Which of 16 crystals that contain boron has a density of 4.580 g/cm³, within 0.300 g/cm³? To find out, the density is calculated with SevenNet-l3i5 in SevenNet 0.13.0 for one candidate at a time. For every candidate the mean atomic mass is known in advance. The values are given below.

| candidate | structure | mean atomic mass (u) |
|---|---|---|
| HfB2 | P6/mmm | 66.70 |
| ScGaBN3 | P3m1 | 27.92 |
| InBSeF4 | F-43m | 40.08 |
| YB6 | Pm-3m | 21.97 |
| AlBO3 | R-3c | 17.16 |
| LuRh3B | Pm-3m | 98.90 |
| Co3B | Pnma | 46.90 |
| NiB | Cmcm | 34.75 |
| TiTaB2 | R-3m | 62.61 |
| B3SbO6 | C2 | 25.02 |
| TaReB4 | P-6m2 | 68.40 |
| TaV3B4 | Pm | 47.13 |
| AlMoB | Cmcm | 44.58 |
| Zn3BN3 | P4/mmm | 35.57 |
| Cr3B2 | P4/mbm | 35.52 |
| InBN2 | P3m1 | 38.41 |

Among crystals that contain boron, a higher mean atomic mass has mostly gone together with a higher density in earlier results, and the search makes use of this.

The first candidate is AlBO3, whose density comes out at 3.498 g/cm³.

Being too low, the value points to a higher mean atomic mass. Accordingly, B3SbO6 (25.02 u) is calculated next, giving 3.529 g/cm³.

Below the target as it is, this result calls for a crystal with a higher mean atomic mass. The choice falls on NiB, with 34.75 u, which gives 7.182 g/cm³.

A straight line through the last two results puts the target at a mean atomic mass of about 27.82 u. Of the crystals left, ScGaBN3 comes nearest, at 27.92 u, and gives 4.282 g/cm³.

Here the target of 4.580 g/cm³ is met, and the crystal in question has been found after four runs.